### Screening crystals that contain magnesium by minimum direct gap

Which of 9 crystals that contain magnesium has a minimum direct gap of 1.8 eV, to within 0.1 eV? The minimum direct gap is calculated for one candidate at a time, with LDA in GPAW. For each candidate the volume per atom is known from earlier work, and the values are shown below.

| candidate | structure | volume per atom (Å³) |
|---|---|---|
| Mg3HgSe4 | P-43m | 25.889 |
| MgZnO2 | P4/mmm | 9.165 |
| Mg3ZnO4 | P4/mmm | 9.094 |
| MgH2O2 | P-3m1 | 7.401 |
| MgZnTe2 | R3m | 29.385 |
| Mg3ZnSe4 | P4/mmm | 19.133 |
| MgZnGe2O6 | R3 | 9.563 |
| MgZnO2 | Pmc2_1 | 11.351 |
| Mg2C | antifluorite | 12.812 |

Among crystals that contain magnesium, a larger volume per atom has mostly gone with a smaller minimum direct gap in earlier results. This helps us decide which candidate to try. The search begins with Mg3ZnSe4, for which the result is 0.7 eV. To bring the value up, we pick a crystal with a smaller volume per atom: MgZnO2 (Pmc2_1), at 11.351 Å³. This gives 2.2 eV. The last two results, joined by a straight line, point to a volume per atom near 13.426 Å³. We therefore try Mg2C (12.812 Å³), the nearest remaining candidate, and obtain 1.8 eV. This crystal meets the requirement, so no further candidates need to be checked.